The search concerns 11 crystals of space group P3_121, of which one with a band gap of 5.817 eV (within 0.200 eV) is wanted. Each band gap is calculated separately with PBE in GPAW 26.7.0. Relaxation of the structures had been carried out beforehand with PBEsol. The mean atomic mass of each candidate is already known and is listed below.

```
candidate  mean atomic mass (u)
SrLi2SiO4                  24.2
GaAsO4                     34.8
AlPO4                      20.3
HgSe                      139.8
InAsO4                     42.3
CO2                        14.7
HfO2                       70.2
GeO2                       34.9
SiO2                       20.0
Te                        127.6
SnO2                       50.2
```

Among crystals of space group P3_121, a smaller band gap is mostly seen where the mean atomic mass is higher, according to earlier results. This guides the selection.

SrLi2SiO4 is calculated first and yields 4.867 eV. The result falls short of the target, and a candidate with a lower mean atomic mass is therefore chosen, namely CO2 (14.7 u). It yields 6.252 eV. Linear estimation from the last two results gives a mean atomic mass of about 17.7 u. The nearest remaining candidate, SiO2 (20.0 u), is calculated and gives 5.893 eV. The target is met by this crystal, so no further candidates are examined.